**Which biaxial strain in the (0001) plane gives AlBN2 (P3m1) the required band gap**

HSE06@PBE calculations in GPAW 26.7.0 locate the biaxial strain in the (0001) plane that gives AlBN2 (P3m1) a band gap of 4.936 eV, within 0.030 eV. These calculations use structures previously relaxed with PBEsol. The setup permits calculations at -3, -2, -1 and 0 % and at no other settings.

At 0 %, the first run yields 5.263 eV. The search opens at the extreme end of the range, and the result there is too high. That leaves settings on one side only. We run -1 % next and obtain 5.108 eV.

A straight line through the last two runs reaches the target at about -2.1 %. The nearest available setting is -2 %, which gives 4.928 eV. That result meets the tolerance, and the search ends after three runs.